Crystals that contain oxygen: selection by bulk modulus

Question: which of 10 crystals that contain oxygen has a bulk modulus of 107.98 GPa, within 2.00 GPa? The bulk modulus is calculated with PBEsol+U in SIESTA, one candidate at a time. Values of the volume per atom from earlier calculations are given for each candidate in the table below.

```
candidate                  volume per atom (Å³)
SnO (rock salt)                          16.247
SrTiO3 (cubic perovskite)                12.096
ZrGeO4 (I-4m2)                           12.704
NiO (R-3m)                                9.079
TaSbO5 (Amm2)                            14.110
ScIn2Cu3O6 (P-3m1)                       13.473
BaSrZrTiO6 (F-43m)                       13.362
GaInCu2O4 (P-3m1)                        12.521
CaTiO3 (cubic perovskite)                11.634
GaIn2Cu3O6 (P-3m1)                       12.964
```

Trend for crystals that contain oxygen from earlier results: larger volume per atom, mostly lower bulk modulus. The search follows this trend. Run 1: NiO, bulk modulus 225.73 GPa. Since the result exceeds the target, the search turns to TaSbO5, whose volume per atom is larger, at 14.110 Å³. Its result is 181.62 GPa. The result is too high. SnO, with a larger volume per atom of 16.247 Å³, follows and gives 106.65 GPa. This crystal satisfies the tolerance for the target value 107.98 GPa, which ends the search after three runs.